This entry determines the biaxial strain in the (100) plane at which Zr2Hf3C2N3 (Cm) attains an in-plane stress of −7.433 GPa, within a tolerance of 2.000 GPa. The calculations use PBE and were run in VASP 6.6.1. Only the settings -3, -1.5, +1.5 and +3 % are accessible to calculation.

The first run, at +1.5 %, gives 7.612 GPa.

The value obtained so far is too high. Since more stretching needs more tensile stress, the next run is made at −1.5 %, which gives −8.500 GPa. It agrees with the target of −7.433 GPa within the tolerance, which concludes the search.